For AlAgSeS (R3m), the mean nearest-neighbour distance depends on the biaxial strain in the (0001) plane. The aim is a mean nearest-neighbour distance of 2.3001 Å, within 0.0010 Å. We calculate it with r2SCAN+D3(BJ) in the unnamed plane-wave code. Only the settings -3, -1.5, 0, +1.5 and +3 % can be computed. Values between them are not available.

The first setting is 0 %. It gives 2.3094 Å. So far the result is too high. It is known that stretching a crystal usually moves its atoms apart. The search therefore moves to -1.5 %. The value there is 2.3043 Å. A straight line through the two latest results suggests about -2.7 %. Since -3 % is the nearest setting, we run there. It gives 2.2997 Å. The target of 2.3001 Å is thus met. The search required three runs.